The target is a density of 9.10 g/cm³, with a tolerance of 0.20 g/cm³. The candidates are 10 crystals of space group P-3m1. The density comes from PBEsol calculations in VASP 6.6.1, one crystal at a time.

The mean atomic mass of each candidate is already known and listed below.

| candidate | mean atomic mass (u) |
|---|---|
| GeSn2Te3 | 115.47 |
| Mn2FeO3 | 35.62 |
| Sr5Ta2Nb2O15 | 51.07 |
| CoCu2Au3Sn6 | 124.10 |
| Li2CdAg3 | 74.98 |
| SnP | 74.84 |
| Al2FeCo3 | 47.77 |
| Hf4Mo2CN5 | 82.33 |
| NaAuO2 | 62.99 |
| Hf5MoC4 | 103.64 |

The choice is guided by earlier results for crystals of space group P-3m1. In these, a higher mean atomic mass mostly comes with a higher density.

The first candidate is SnP. Its density comes out at 5.02 g/cm³.

Below the target. The search turns to CoCu2Au3Sn6, whose mean atomic mass is 124.10 u, a higher value. Its result is 10.33 g/cm³.

Linear estimate from the last two results: mean atomic mass of about 112.69 u. Nearest remaining candidate: GeSn2Te3, at 115.47 u. Result: 6.55 g/cm³.

Search closed without a match after three runs. The results so far and the search rule put the wanted mean atomic mass between 115.47 u and 124.10 u. No untried candidate has a mean atomic mass in that interval. The closest result was that of CoCu2Au3Sn6, at 10.33 g/cm³.